Control of the minimum direct gap of H4CN2O (P-42_1m) by pressure

Calculations with r2SCAN+rVV10 in VASP 6.6.1 were used to find the pressure at which H4CN2O (P-42_1m) has a minimum direct gap of 5.67 eV, within 0.01 eV. The calculations are limited to 0, 2, 4 and 6 GPa.

A first calculation at 4 GPa yielded 5.69 eV.

The result exceeded the target. A second run at 2 GPa was needed to see which way to move, and it gave 5.63 eV.

No available setting meets the tolerance. The results for 2 GPa and 4 GPa, two adjacent settings, lie on either side of 5.67 eV. The better of these is 4 GPa, giving 5.69 eV. Interpolating linearly between them, the target would be reached at about 3.3 GPa.